This section determines the biaxial strain in the (10-10) plane at which the in-plane stress of HfRhGe (P-62m) equals 3.75 GPa to within 0.80 GPa, using PET-OMat-S calculations in UPET. The available runs are restricted to -3, -1.5, +1.5 and +3 %, and no intermediate settings can be computed.

The search begins at -3 %, where the value is -8.68 GPa. The current value is too low. It is known that more stretching needs more tensile stress. The search therefore moves to +1.5 %, which yields 3.63 GPa. The result is within the tolerance, so the search is complete after two runs.